Our question is at what pressure the density of GaAs (zinc blende) reaches 5.17 g/cm³, allowing a tolerance of 0.02 g/cm³. To answer it, we run calculations with PET-OMat-S in UPET. Only 0, 1.5, 3 and 6 GPa are available as settings for the runs, and any answer must be chosen from among them.

A first run at 0 GPa gives us 5.04 g/cm³. Because the current value is too low, we need to push it the other way. Here a basic physical fact helps: pressure raises the density. Following it, we choose 1.5 GPa and obtain 5.16 g/cm³. That result is close enough to the target, 5.17 g/cm³, and the search ends after two runs.